Which of the 10 films with (100) faces that contain phosphorus reaches a band gap of 0.4 eV, within 0.1 eV, follows from calculations with PBEsol in GPAW, run for one candidate at a time. For each candidate, the mean nearest-neighbour distance is already known from earlier calculations:

```
candidate        crystal structure                     film  mean nearest-neighbour distance (Å)
CsMnP(100)                  P4/nmm                    9.5 Å                                 2.62
TaPO5(100)                  P4/nmm                   12.9 Å                                 1.63
Al2BP3(100)                  I-4m2                    3.6 Å                                 2.11
Ta3SiAs2P3(100)                  –  12 Å, Si at the surface                                 2.52
SnP(100)                      I4mm                    5.7 Å                                 2.58
MnP(100)                      Pnma                    7.7 Å                                 2.26
AlIn2P3(100)                 I-4m2                    6.1 Å                                 2.45
AlInP2(100)                  P-4m2                    6.0 Å                                 2.43
RuP2(100)                     Pnnm                   10.2 Å                                 2.25
ZnPbPF(100)                 P4/nmm                    4.0 Å                                 2.30
```

Among films with (100) faces that contain phosphorus, a larger mean nearest-neighbour distance mostly goes with a smaller band gap, according to earlier results. The search uses this to choose candidates.

1. Starting with Al2BP3(100), the search obtains 1.3 eV.
2. The value is too high, so AlInP2(100), with a larger mean nearest-neighbour distance of 2.43 Å, comes next and gives 0.3 eV.

This crystal meets the target of 0.4 eV, so no further candidate follows.